# Selection of crystals of two elements by density of states near the Fermi level

Which of 9 crystals of two elements has a density of states near the Fermi level of 1.11 states/eV per atom, within a tolerance of 0.03 states/eV per atom? To answer this, the density of states near the Fermi level is computed for each candidate in turn with PW91 in GPAW. The atomic positions and cell shapes were taken from earlier relaxations carried out with LDA. Each candidate's mean atomic mass has been determined previously and is shown below.

```
candidate  structure  mean atomic mass (u)
FePt       CsCl type                 125.5
Fe4As          Pm-3m                  59.7
SeS           P4/mmm                  55.5
Fe4P           Pm-3m                  50.9
MnFe       CsCl type                  55.4
NiPd            R-3m                  82.6
MgB2          P6/mmm                  15.3
FeCo       CsCl type                  57.4
Fe4N           Pm-3m                  47.5
```

For crystals of two elements, the mean atomic mass and the density of states near the Fermi level have been found to rise together in most cases, which informs the selection of the next candidate. The initial candidate, SeS, gives a value of 0.48 states/eV per atom. Because this value is below the target, the next calculation concerns NiPd, whose mean atomic mass is higher, at 82.6 u. It returns 1.48 states/eV per atom. A linear estimate from the last two results puts the target near a mean atomic mass of 72.6 u. Of the candidates still available, Fe4As, at 59.7 u, is closest, and its calculation yields 1.10 states/eV per atom. This crystal is therefore the one sought, and the search concludes.